We search 10 crystals of space group Pm for a band gap of 2.086 eV, within 0.090 eV, calculating one candidate at a time with WC in SIESTA. The structures used here had been relaxed with PBE in a previous step. Each candidate's mean atomic mass is known beforehand and is given here.

```
candidate	mean atomic mass (u)
CoPtSiGe	88.7
Si2PbN4	45.6
HfSi3GeSnN8	40.4
CoNiSiGe	54.6
CoPdSiGe	66.5
NiCu3Ag2Sn2	87.8
MgCd5Te3S3	88.8
V3Co4NiSi4	46.6
HfSi2N4	41.5
Si2GeN4	26.4
```

Earlier results for crystals of space group Pm show that those with a higher mean atomic mass mostly have a smaller band gap. This trend guides the choice of candidates.

1. The search begins with CoPtSiGe. Its band gap is 0.000 eV.
2. This is too low, so a crystal with a lower mean atomic mass is next: V3Co4NiSi4, with a mean atomic mass of 46.6 u. It gives 0.000 eV.
3. Below the target, the search moves to a lower mean atomic mass and takes Si2GeN4 (26.4 u). This gives 3.482 eV.
4. A straight line through the last two results puts the target at a mean atomic mass of about 34.5 u. Of the remaining candidates, HfSi3GeSnN8 comes nearest (40.4 u) and gives 1.993 eV.

For the target of 2.086 eV, the computed values and the search rule place the required mean atomic mass between 26.4 u and 40.4 u. No remaining candidate has mean atomic mass in this range, so the search was stopped after four runs. The nearest value obtained was 1.993 eV, for HfSi3GeSnN8.